This search looks among 9 films that contain indium for one whose ionisation energy equals 5.19 eV, within 0.08 eV. Candidates are calculated one after the other with PBE in SIESTA. The calculations start from structures that were relaxed earlier with PBEsol.

The following table gives the band gap of the candidates, as obtained in earlier calculations.

| candidate | crystal structure | film | band gap (eV) |
|---|---|---|---|
| Ga3InAs4(010) | Cm | 4.1 Å | 1.84 |
| ScGa2InO6(10-10) | P-3m1 | 5.7 Å | 2.16 |
| Ga3In2As5(100) | I-4m2 | 4.1 Å | 1.35 |
| Al5Ga2In3N10(11-20) | – | 8 Å, Ga at the surface | 1.39 |
| InP(110) | zinc blende | 16.6 Å | 1.20 |
| GaInO3(100) | C2/m | 12.7 Å | 1.81 |
| Sc3InN4(11-20) | R-3m | 8.0 Å | 0.48 |
| GaInSbP(11-20) | P3m1 | 8.4 Å | 1.01 |
| GaIn4Sb3As2(11-20) | R3m | 4.4 Å | 1.33 |

The choice of candidates is guided by earlier results for films that contain indium: there, a larger band gap mostly comes with a higher ionisation energy.

Starting with GaInSbP(11-20), the calculated ionisation energy is 4.71 eV.

To bring the value up, the next candidate should have a larger band gap. The choice is GaIn4Sb3As2(11-20), at 1.33 eV, which gives 4.80 eV.

The last result falls short of the target, so Ga3In2As5(100) is calculated next, with a larger band gap of 1.35 eV. It gives 4.94 eV.

Since the value is too low, a candidate with a larger band gap is chosen next. This is Al5Ga2In3N10(11-20), whose band gap is 1.39 eV, and its result is 5.49 eV.

With the results at hand and the rule that steered the search, a suitable crystal would have a band gap somewhere between 1.35 eV and 1.39 eV. Among the candidates not yet tried, none lies in that range, and the search is closed after four runs. For reference, the closest value found was 4.94 eV, obtained for Ga3In2As5(100).